We search 11 films with (001) faces for an ionisation energy of 5.552 eV, within 0.100 eV, calculating one candidate at a time with HSE06@PBE in GPAW 26.7.0. The calculations use crystal structures that had already been relaxed with another method, PBE.

Earlier calculations provide the band gap for each of the candidates, which we collect in the table below.

```
candidate,crystal structure,film,band gap (eV)
SiGe2(001),Cmcm,"6.6 Å, H-capped",1.382
SnSe2(001),Fd-3m,5.5 Å,1.389
MgS(001),rock salt,15.7 Å,3.840
YN(001),rock salt,7.4 Å,1.475
Si(001),diamond,"9.6 Å, H-capped",1.991
Na3HF2(001),C2/m,6.3 Å,4.939
PbTe(001),rock salt,13.1 Å,1.543
RbF(001),rock salt,17.2 Å,6.772
SiO2(001),P4_32_12,5.3 Å,5.236
Mg2ZnSnO4(001),–,"9 Å, Sn at the surface",3.243
YNbO4(001),P2/c,10.6 Å,5.544
```

Within films with (001) faces, those with a larger band gap have in earlier results mostly shown a higher ionisation energy, so the band gap serves as a guide when choosing among the candidates.

1. MgS(001) is calculated first, and its ionisation energy is 6.175 eV.
2. The result is too high, so we pick Mg2ZnSnO4(001), which has a smaller band gap of 3.243 eV. Its calculation gives 5.771 eV.
3. That is too high, so the next candidate should have a smaller band gap: Si(001), with 1.991 eV, which gives 5.488 eV.

This crystal satisfies the target of 5.552 eV, which ends the search.